# Tuning the minimum direct gap of Mg2TiGeO6 (R3) through the pressure

I looked for the pressure at which Mg2TiGeO6 (R3) has a minimum direct gap of 3.99 eV, within 0.02 eV. The runs used r2SCAN in VASP 6.6.1. We can only run it at 0, 5, 10, 15 and 20 GPa.

First I tried 0 GPa. The result was 3.79 eV.
My first run was at an end of the range. The value came out too low. That leaves settings on one side only, so I moved to 10 GPa. It gives 3.96 eV.
The last step moved toward the target without reaching it. A run further along, at 15 GPa, gave 4.04 eV.
Neither 10 GPa nor 15 GPa is within the tolerance, though 3.99 eV lies between their results. They are neighbours, so nothing is left to try. The nearer one is 10 GPa, at 3.96 eV. A linear estimate gives about 11.9 GPa.

The table below lists every run in order.

```
pressure (GPa),minimum direct gap (eV)
0,3.79
10,3.96
15,4.04
```